At which share of Cl replaced by Br does the entropy at 298 K of NaCl (rock salt) reach 40.08 J/(K·mol of atoms), within 0.40 J/(K·mol of atoms)? PBEsol calculations in VASP answer this. Only the settings 0, 25, 50, 75 and 100 % can be computed.

Run one, at 25 %: 37.89 J/(K·mol of atoms). Below the target, and with one run the way to go is unclear. The run at 0 % gives 35.67 J/(K·mol of atoms). By a linear estimate the target lies at about 50 %. The run at 50 %, the nearest setting, gives 39.85 J/(K·mol of atoms). This is within the tolerance, so the search ends.